### Finding the biaxial strain in the (010) plane that gives MoSiGe (Cmcm) the wanted strain normal to the plane

For MoSiGe (Cmcm), I'm looking for the biaxial strain in the (010) plane that gives a strain normal to the plane of -0.744 % ± 0.090 %, using PBE in GPAW. The runs are limited to the following settings: -2, -1, +1 and +2 %.

At +1 % the result is -0.401 %.

A crystal that is stretched in a plane usually gets thinner across it. Given that the value is too high, +2 % is the sensible next setting, and it gives -0.758 %.

That meets the target of -0.744 % within the tolerance. The search is finished.